# Finding a wanted elastic constant C13 among crystals of space group R3m

Among 11 crystals of space group R3m, we look for an elastic constant C13 of 24.53 GPa, with a tolerance of 3.00 GPa. The elastic constant C13 is calculated with PET-OMat-S in UPET, one crystal after another.

For each candidate the volume per atom is already known from earlier calculations:

<table>
<tr><th>candidate</th><th>volume per atom (Å³)</th></tr>
<tr><td>In2Ni3PBr</td><td>17.19</td></tr>
<tr><td>KCrSeS</td><td>22.26</td></tr>
<tr><td>TiVSi</td><td>15.73</td></tr>
<tr><td>Si3GeSn4</td><td>28.28</td></tr>
<tr><td>TiCoPd3Si10</td><td>15.58</td></tr>
<tr><td>ZnBe3Se2S2</td><td>17.34</td></tr>
<tr><td>Be3CdSeS3</td><td>17.58</td></tr>
<tr><td>V4SeS7</td><td>17.91</td></tr>
<tr><td>Ga5B2N7</td><td>10.09</td></tr>
<tr><td>Al3B2P5</td><td>17.15</td></tr>
<tr><td>ZrHf2Ti2N5</td><td>10.96</td></tr>
</table>

For crystals of space group R3m, earlier results suggest that as the volume per atom rises, the elastic constant C13 tends to fall. That helps in choosing which candidate to try.

First we calculate TiVSi and obtain 103.90 GPa. We need a lower value, so we choose KCrSeS with its larger volume per atom of 22.26 Å³. It gives 26.33 GPa. This crystal meets the target of 24.53 GPa, so the search stops after two runs.